This brief records a search among 10 crystals that contain oxygen for a band gap of 5.692 eV (tolerance 0.100 eV). Each candidate is calculated in turn with VASP 6.6.1 at the r2SCAN level.

Values of the formation energy, known from earlier calculations, are listed for all candidates below.

\begin{tabular}{lrr}
\hline
candidate & structure & formation energy (eV/atom) \\
\hline
HfTi2Pb3O9 & Pmm2 & -2.6677 \\
ZrGe2O6 & Immm & -1.9196 \\
MgSiO3 & P2\_1/c & -3.1139 \\
Ca3WO6 & P2\_1/c & -3.0795 \\
MgHg3O4 & Cmmm & -0.8628 \\
TaIr2WO8 & Cmm2 & -1.7853 \\
MoSnO5 & Pmc2\_1 & -1.7489 \\
Si2GeSnO8 & Imm2 & -2.2918 \\
In2Ge2O7 & C2/m & -1.8655 \\
AlIn3O6 & R32 & -2.1865 \\
\hline
\end{tabular}

For crystals that contain oxygen, previous results indicate that the band gap is mostly smaller where the formation energy is higher. The choice of candidates is guided accordingly.

In2Ge2O7 is calculated first. Its band gap is 2.684 eV. The result is too low, so a crystal with a lower formation energy is taken next: Ca3WO6, with a formation energy of -3.0795 eV/atom. It gives 3.592 eV. The value lies below the target. Moving to a lower formation energy, the next choice is MgSiO3 (formation energy: -3.1139 eV/atom), with the result 5.626 eV. Since the value is sufficiently close to the target of 5.692 eV, this is the crystal that was being looked for. The search required three runs.